Which of 12 crystals of three elements has a band gap of 0.31 eV, within 0.07 eV? The band gap is calculated for one candidate at a time, with PBE in VASP 6.6.1. Before these calculations, all structures were relaxed with r2SCAN. Each candidate is listed here with its mean atomic mass, which needs no new calculation.

```
candidate  structure  mean atomic mass (u)
GeSn5N8           Pm                  55.6
Cd2TeSe         R-3m                 107.8
Na3YCl6        Fm-3m                  37.1
NbVO5             Cm                  32.0
MgSb2O6     P4_2/mnm                  40.4
Mo2Pb3O7      I4/mmm                  77.1
GaInS2          I222                  62.2
GaInP2        Pmn2_1                  61.6
Ta10NbV         C2/m                 162.8
In2SbN           R3m                  91.4
ZrSO          P4/nmm                  46.4
MgCd2Se3      Cmc2_1                  81.0
```

The choice here is guided by earlier results for crystals of three elements: a higher mean atomic mass mostly comes with a smaller band gap. We start with GaInS2, which gives 0.21 eV. Too low. A lower mean atomic mass should help, so GeSn5N8 (55.6 u) comes next and yields 0.33 eV. This crystal is the one that was looked for, and the search ends here.